Which biaxial strain in the (001) plane gives RbHO (Cmcm) the minimum direct gap we want

I ran PBE0@PBE in GPAW to find the biaxial strain in the (001) plane at which RbHO (Cmcm) reaches a minimum direct gap of 5.291 eV. The tolerance was 0.010 eV. I took structures that had already been relaxed with PBE. The settings available to me are -2, -1, 0, +1 and +2 %, and nothing in between.

At 0 %, the first result is 5.409 eV. This is too high. I needed a second point to see the direction. At +2 % I get 5.291 eV. This is close enough to 5.291 eV. The search ends after two runs.